### Screening crystals that contain boron by their volume per atom

In this example we ask which of 13 crystals that contain boron has a volume per atom of 9.2 Å³, within 0.5 Å³. The volume per atom is calculated for one candidate at a time, using r2SCAN+rVV10 in VASP. We already know the mean atomic mass of all candidates. It is listed below.

| candidate | structure | mean atomic mass (u) |
|---|---|---|
| BP | zinc blende | 20.9 |
| AlBN2 | Pmma | 16.5 |
| AlBAs2 | Amm2 | 46.9 |
| ScBN2 | Pmm2 | 20.9 |
| AlBSbN | Cm | 43.4 |
| RuB2 | Pmmn | 40.9 |
| AlB3Sb4 | Pmm2 | 68.3 |
| Al2B2AsN3 | P-6m2 | 24.1 |
| BN | Fmm2 | 12.4 |
| InB2As3 | Fmm2 | 60.2 |
| BS | P-3m1 | 21.4 |
| B3PN2 | Cmcm | 15.2 |
| AlB2N3 | P-3m1 | 15.1 |

Among crystals that contain boron, a higher mean atomic mass has mostly gone together with a larger volume per atom in earlier results. This helps us decide which candidate to try next.

The first candidate is B3PN2, with a calculated volume per atom of 11.2 Å³.

The result exceeds the target. Following the rule of thumb, we move to a lower mean atomic mass and calculate BN, whose mean atomic mass is 12.4 u. The result is 8.9 Å³.

This crystal therefore meets the target of 9.2 Å³, and the search is complete. It took two runs.